Among 13 crystals that contain titanium, a crystal with a formation energy of −0.8930 eV/atom ± 0.0800 eV/atom is sought. Candidates are calculated one by one with PBE in VASP. For each candidate, the mean nearest-neighbour distance from earlier calculations is as follows.

| candidate | mean nearest-neighbour distance (Å) |
|---|---|
| ZrHf2TiS8 (C222) | 2.48 |
| TiMoCS (P-6m2) | 2.25 |
| SrCaTiFeO6 (F-43m) | 2.05 |
| HfTiMo2O8 (P2) | 2.00 |
| TiIrMo2O8 (P2/m) | 1.99 |
| TiAlRh2 (P4/mmm) | 2.65 |
| TiNbAl6 (P4/mmm) | 2.72 |
| TiPt (Pmma) | 2.75 |
| Ti3Ta2Nb2N7 (R3m) | 2.16 |
| Ti2Co2SiGe (Pmn2_1) | 2.41 |
| TiTaWC3 (Imm2) | 2.18 |
| ZrTiPb2O6 (I4mm) | 2.05 |
| TiAl4Mo (Amm2) | 2.68 |

Among crystals that contain titanium, a larger mean nearest-neighbour distance mostly goes with a higher formation energy, according to earlier results. The choice of the next candidate follows this trend. The search begins with ZrTiPb2O6, for which the calculated formation energy is −2.4070 eV/atom. Since the result falls short of the target, the search turns to TiAlRh2, whose mean nearest-neighbour distance is larger, at 2.65 Å. Its result is −0.9241 eV/atom. This crystal satisfies the tolerance for the target value −0.8930 eV/atom, which ends the search after two runs.